Finding the biaxial strain in the (0001) plane that gives ZrHfC2 (R-3m) the wanted density

At which biaxial strain in the (0001) plane does the density of ZrHfC2 (R-3m) reach 9.89 g/cm³, within 0.01 g/cm³? We answer this with PET-OMAD-S calculations in UPET. We can run calculations at -1.5, -1, -0.5 and 0 %, and at no other settings.

At 0 %, the starting point, the result is 9.77 g/cm³.

It is well established that stretching a crystal usually lowers its density. With the current value too low, the sensible next choice is -1 %, and it yields 9.89 g/cm³. This is close enough to the target of 9.89 g/cm³, within the tolerance, and the search ends after two runs.